At what thickness of a film with (100) faces does SiO2 (rutile) reach an ionisation energy of 8.72 eV, within 0.01 eV? Calculations with PBE in GPAW can answer that, as follows. Only the following settings can be run: 6.4, 8.5, 10.6 and 12.7 Å.

A first run at 8.5 Å comes out at 8.63 eV.
This is too low. One run does not show which direction to move in, so the second run is at 12.7 Å, giving 8.54 eV.
Since the value moved away from the target, the next run is at 6.4 Å, in the opposite direction. It gives 8.71 eV.
That is within tolerance of the target, so the search stops here.